Using PBE in GPAW, we calculate the density of 10 crystals that contain sulfur one by one until a value of 4.532 g/cm³, within 0.200 g/cm³, is found. The following table gives the mean atomic mass, which is known for all candidates.

```
candidate,mean atomic mass (u)
Zn5Hg3S8 (P3m1),74.07
TaCuAg2Te2S2 (Cmm2),97.44
Ta2S5 (Pmm2),74.60
HfS (wurtzite),105.28
GaCuTeS (Pm),73.23
CdNiS2 (P3m1),58.81
MgCdSeS (R3m),61.94
Pt3Sn2TeS (R3m),140.33
K2TaNbS6 (Fm-3m),54.44
YFeS3 (cubic perovskite),48.19
```

Earlier results for crystals that contain sulfur show that those with a higher mean atomic mass mostly have a higher density. This tendency guides the choice among the candidates.

1. We start with Zn5Hg3S8, which gives 5.461 g/cm³.
2. Because this is too high, the search moves to MgCdSeS, a crystal with a lower mean atomic mass of 61.94 u. Its result is 3.913 g/cm³.
3. A straight line through the last two results puts the target at a mean atomic mass of about 66.79 u. Of the crystals left, GaCuTeS comes nearest, with 73.23 u, and gives 4.497 g/cm³.

This crystal matches the target of 4.532 g/cm³ within the tolerance and is the one that was looked for.